The goal is a density of 3.5 g/cm³, within 0.3 g/cm³. We test 12 crystals that contain germanium one by one, using MACE-MPA-0 in MACE 0.3.16. The known mean atomic masses of the candidates are as follows.

| candidate | structure | mean atomic mass (u) |
|---|---|---|
| GeO2 | Fddd | 35 |
| Si3Ge7Sn2 | P3m1 | 69 |
| HfSiGeSnO8 | Cmm2 | 44 |
| Si2GeC3 | P3m1 | 27 |
| CaAl2Ge2 | P-3m1 | 48 |
| TaGe | rock salt | 127 |
| TiGe | Cmcm | 60 |
| SiGeSO3 | P1 | 30 |
| AlGa3GeSb2Te | Cm | 85 |
| Ni3IrGe4 | P2_1/m | 82 |
| Si5Ge5Pb2 | P3m1 | 76 |
| Pd8SiGe3 | P-6m2 | 91 |

This trend holds for crystals that contain germanium in earlier results: a higher mean atomic mass mostly means a higher density. It guides the next choice.

1. The search begins with SiGeSO3, which gives 2.9 g/cm³.
2. Below the target, the search moves to a higher mean atomic mass and takes GeO2 (35 u). This gives 3.4 g/cm³.

This crystal is the one sought, and the search stops.